It is to be determined which of 9 films that contain manganese reaches a net spin moment per atom of 2.48 μB, with a tolerance of 0.05 μB. The calculations are run one candidate at a time in FLEUR MaX-R8.1, with PW91. The calculations were done on structures that had previously been relaxed with PBE. Values of density of states near the Fermi level, known for each candidate from previous calculations, are summarised in the following table.

```
candidate	crystal structure	film	DOS within 0.2 eV of the Fermi level (states/eV per atom)
Mn3Fe3Pt2(111)	–	9 Å, Mn at the surface	1.13
MnInNi2(110)	Heusler	4.3 Å	0.69
Mn2Fe3Ni5(110)	–	9 Å, Mn at the surface	0.81
MnP(001)	–	9 Å, P at the surface	0.62
MnZnPd2(110)	Pmmm	9.0 Å	0.39
LaMn2Se3(001)	–	9 Å, Mn at the surface	0.45
Mn3P2Te(001)	–	9 Å, Te at the surface	0.63
MnNi(110)	P4/mmm	10.4 Å	0.59
Mn2Fe4Ni3(10-10)	–	10 Å, Mn at the surface	1.10
```

Earlier results for films that contain manganese show that those with a higher density of states near the Fermi level mostly have a larger net spin moment per atom. This was used to guide the choice of candidates. For Mn2Fe3Ni5(110), the first candidate, a net spin moment per atom of 1.88 μB is calculated. With the result below the target, Mn2Fe4Ni3(10-10) is calculated next, as its density of states near the Fermi level of 1.10 states/eV per atom is higher. This yields 2.26 μB. The value lies below the target, and a candidate with a higher density of states near the Fermi level is taken: Mn3Fe3Pt2(111) (1.13 states/eV per atom), which gives 2.51 μB. With 2.51 μB, Mn3Fe3Pt2(111) lies within the tolerance, and the search ends after three runs.